A band gap of 0.6 eV, within 0.1 eV, is the target for a search among 11 crystals of space group I-42d. The calculations use r2SCAN in VASP, one candidate after another. All structures come from an earlier relaxation with PBEsol.

The mean atomic mass of the candidates, known in advance, is listed below.

| candidate | mean atomic mass (u) |
|---|---|
| CdSnAs2 | 95.2 |
| CdSnP2 | 73.3 |
| ZnSnSb2 | 106.9 |
| HfSi2N4 | 41.5 |
| CuInS2 | 60.6 |
| In2AsP | 83.9 |
| SnO2 | 50.2 |
| NaSbN2 | 43.2 |
| AgInTe2 | 119.5 |
| CdSnSb2 | 118.7 |
| Al2AsP | 40.0 |

The search is guided by a trend seen in earlier results for crystals of space group I-42d: where the mean atomic mass is higher, the band gap is mostly smaller.

1. The calculation for CdSnSb2 comes first and yields 0.0 eV.
2. Since the value lies below the target, ZnSnSb2 is chosen next for its lower mean atomic mass of 106.9 u. It yields 0.2 eV.
3. A linear estimate from the last two results points to a mean atomic mass of about 83.3 u. The closest remaining candidate is In2AsP, at 83.9 u, which gives 0.6 eV.

This crystal meets the target of 0.6 eV within the tolerance and is the one that was looked for.